Looking through crystals of space group Imm2 for the right effective electron mass

We had 11 crystals of space group Imm2 and wanted one with an effective electron mass of 0.80 mₑ, give or take 0.03 mₑ. Each candidate took its own r2SCAN calculation in the unnamed code, one after the other. Here is the band gap for each candidate, as known from earlier calculations.

```
candidate   band gap (eV)
NaLi2C3              3.74
ZnCdHgTe3            0.65
Zn3SeS2              2.31
YSc3InN5             0.98
LuYAl2O6             5.13
SrHfGa2O6            3.84
Al2GaB2As5           0.67
Cd2HgSeS2            0.67
ZnCdHgS3             1.05
Ga5AsP3N             0.87
ZnCdHgSe3            0.53
```

Among crystals of space group Imm2, earlier results showed a larger band gap mostly going with a larger effective electron mass, and that guided which candidate we picked. First up was Ga5AsP3N. Its effective electron mass was 0.12 mₑ. That was too low, so the next crystal had a larger band gap. It was LuYAl2O6, with 5.13 eV, and it gave 0.80 mₑ. That matched the target of 0.80 mₑ, and the search ended after two runs.